## Finding the strain along [0001] under uniaxial stress that gives HfTiCN (R3m) a chosen volume per atom

The volume per atom of HfTiCN (R3m) is to be brought to 10.67 Å³, within 0.01 Å³, by choosing the strain along [0001] under uniaxial stress. PBEsol calculations in the unnamed plane-wave code are used. The possible settings are -1.5, 0, +1.5 and +3 %. Values between them were not calculated.

A first calculation at 0 % yields 10.75 Å³.

The last result was too high. In general, stretching a crystal usually gives it more volume. This led to -1.5 % as the next setting, with a result of 10.67 Å³.

The value is within the tolerance of the target, so the search stopped.